This search finds the strain along [001] under uniaxial stress that brings the band gap of ScInN2 (P-4m2) to 1.257 eV, with a tolerance of 0.005 eV. All runs were done with PBE in ABINIT 10.8.3. Keep in mind that the calculations are available at -1.2, 0, +1.2 and +2.4 % and at no other settings.

The first run, at 0 %, gives 1.222 eV.

This falls short of the target, but the direction of change is not yet known. A run at -1.2 % gives 1.255 eV. This falls inside the tolerance, so no further runs are needed. In total the search took two runs.